I looked for the share of As replaced by P at which GaAlAs2 (Pmc2_1) has a mean nearest-neighbour distance of 2.3766 Å, within 0.0040 Å. The runs used LDA in GPAW 26.7.0. Keep in mind that the settings are limited to 0, 25, 50, 75 and 100 %.

The first run, at 0 %, gave 2.4347 Å. My first run was at an end of the range. The value came out too high. That leaves settings on one side only, so I moved to 25 %. It gives 2.3974 Å. A straight line through the last two runs reaches the target at about 39 %. The nearest available setting is 50 %. It gave 2.3750 Å. This lies within the tolerance of the target. The search took three runs.

The table below lists every run in order.

```
share replaced (%),mean nearest-neighbour distance (Å)
0,2.4347
25,2.3974
50,2.3750
```